### The share of Sb replaced by P at which Al5In2Sb6As (Cm) reaches the wanted transverse speed of sound

I looked for the share of Sb replaced by P at which Al5In2Sb6As (Cm) has a transverse speed of sound of 2.377 km/s, within 0.060 km/s. The runs used PET-MAD-S 1.6 in UPET 0.3.1. Keep in mind that the settings are limited to 0, 33.3, 50, 83.3 and 100 %.

The starting point was 33.3 %, which gave 2.651 km/s. That is too high. One run doesn't tell which way to go, so I ran a second one at 83.3 %. It gave 3.206 km/s. From the last two runs, a linear estimate gives roughly 9 %. So I ran 0 %, the nearest setting. That gave 2.369 km/s. This lies within the tolerance of the target. The search took three runs.